Using PBEsol in Quantum ESPRESSO, the ionisation energy is calculated candidate by candidate until one of the 10 films with (100) faces comes within 0.1 eV of 5.8 eV. Listed below is the mean nearest-neighbour distance of the candidates, as found in earlier calculations.

```
candidate       crystal structure    film  mean nearest-neighbour distance (Å)
SrZnNF(100)                P4/nmm   7.3 Å                                2.154
GeO2(100)                P4_12_12   5.0 Å                                1.762
Sr2CN2Cl2(100)               C2/m   4.8 Å                                2.004
AlGaO3(100)                  C2/m  11.7 Å                                1.846
Mg5ZnO6(100)                 C2/m   6.3 Å                                2.096
ZnCdO2(100)                Pmn2_1   5.1 Å                                1.962
Ba2Sr2P2O(100)             I4/mmm   9.6 Å                                2.750
Ga3As2P(100)                 Imm2   5.9 Å                                2.380
CsTlP2S6(100)                Imm2  14.2 Å                                2.285
PbS2(100)                  I4/mcm   9.1 Å                                2.367
```

Earlier results for films with (100) faces show that those with a larger mean nearest-neighbour distance mostly have a lower ionisation energy. This guides the choice of candidates. Starting with Mg5ZnO6(100), the calculation gives 5.1 eV. Since the value is below the target, a candidate with a smaller mean nearest-neighbour distance is chosen: Sr2CN2Cl2(100), at 2.004 Å. Its result is 5.2 eV. With the result too low, AlGaO3(100) follows, having a smaller mean nearest-neighbour distance of 1.846 Å. It gives 6.8 eV. The last two results, joined by a straight line, point to a mean nearest-neighbour distance near 1.945 Å. Next is ZnCdO2(100), whose mean nearest-neighbour distance of 1.962 Å is the closest remaining. The result is 5.8 eV. This is the crystal that was looked for, so the search ends here.